We looked for the share of V replaced by Ti at which the lattice parameter a of V (bcc) comes to 2.992 Å, allowing a tolerance of 0.002 Å. Each run used r2SCAN in the unnamed code. Calculations are available only at the following settings: 0, 3.12, 6.25 and 12.5 %.

Starting from 12.5 %, the first result is 3.015 Å. The first run sat at one end of the available settings and its value came out too high. That leaves only the settings on one side, so the next run uses 3.12 %, which gives 2.991 Å. That is close enough to the target of 2.992 Å, and the search ends.